The target was a pressure of 3 GPa for YN (rock salt), within 1 GPa, reached by varying the isotropic strain. The calculations used PBEsol in the unnamed code. Runs were possible only at -3, -2.5, -2, -1.5, -1, -0.5, +0.5, +1, +1.5, +2, +2.5 and +3 %.

The search started at -1.5 %, which gave 8 GPa.

The last value came out too high. As compressing the lattice raises the pressure, the appropriate side was clear, and +1.5 % produced -7 GPa.

The last two results, joined by a straight line, pointed to about -0.50 %. The nearest setting was -0.5 %, which gave 3 GPa.

The result fell inside the tolerance, so no further runs were made. The search took three runs.